Search for the biaxial strain in the (0001) plane that gives AlGa2N3 (P3m1) the wanted minimum direct gap

The aim is to find the biaxial strain in the (0001) plane at which AlGa2N3 (P3m1) has a minimum direct gap of 2.055 eV (within 0.020 eV), using PBEsol calculations carried out with Quantum ESPRESSO. Only the settings 0, +1, +2 and +3 % were accessible in the calculations.

The search begins at +1 %, where the result is 2.210 eV. To see which way to move from a value that is too high, the setting is changed to +2 %, where the result is 2.043 eV. Since this is within the tolerance, no further runs are needed, and the search is complete after two runs.